# Setting biaxial strain in the (001) plane so that Al2GeSe (I-42d) has the wanted band gap

HSE06 calculations in VASP 6.6.1 are used to find the biaxial strain in the (001) plane at which Al2GeSe (I-42d) has a band gap of 1.736 eV, to within 0.010 eV. The available settings are -2.4, -1.6, -0.8 and 0 %, and no runs can be made at other values.

At −0.8 % the calculation gives 1.776 eV. This is too high, but one point gives no direction. Trying −2.4 %, which gives 1.631 eV. A straight line through the last two runs reaches the target at about −1.24 %. Nearest available setting: −1.6 %, giving 1.705 eV. The search ends without a match. −1.6 % and −0.8 % are neighbours among the available settings, and their results bracket 1.736 eV without either falling within the tolerance. Closest is −1.6 %, with 1.705 eV. Linear interpolation puts the target at about −1.25 %.